# Selecting from crystals of three elements by band gap

The task is to find, among 10 crystals of three elements, a crystal whose band gap is 2.326 eV to within 0.300 eV. Candidates are computed one by one with r2SCAN+D3(BJ) in GPAW. Note for reference: the atomic positions and cells were relaxed with PBE before these calculations were run.

The candidates and their known mean atomic masses are as follows.

```
candidate         mean atomic mass (u)
KAuTe5 (Ibam)                   124.87
GaIn2As3 (P3m1)                  87.35
As2TeS2 (I4_1md)                 68.31
Si2CO6 (C222)                    18.24
ZnSeO4 (Cmcm)                    34.72
Lu2CdS4 (spinel)                 84.37
ZnBe4Ag (F-43m)                  34.88
Ga3AsN2 (Imm2)                   52.02
GaAlP2 (P3m1)                    39.66
SrCaF4 (P4/mmm)                  33.95
```

For crystals of three elements, previous results suggest that the band gap is mostly smaller where the mean atomic mass is higher. The choice is guided by this.

1. The search begins with SrCaF4, which gives 7.410 eV.
2. The value exceeds the target, so we turn to a crystal with a higher mean atomic mass. For GaIn2As3, at 87.35 u, the result is 0.000 eV.
3. From a straight line through the last two results, the target should lie at a mean atomic mass of about 70.59 u. Among the remaining crystals, As2TeS2 is closest with 68.31 u. Its result is 0.189 eV.
4. Since this falls short, we choose a candidate with a lower mean atomic mass, namely ZnBe4Ag (34.88 u). Its result is 0.000 eV.
5. This is a step in the wrong direction: ZnBe4Ag departs from the target despite the rule of thumb. So the mean atomic mass does not decide everything, and we carry on. To bring the value up, we pick ZnSeO4, whose mean atomic mass of 34.72 u is lower. This yields 2.505 eV.

That matches 2.326 eV within the tolerance, so this crystal is the one sought, found after five runs.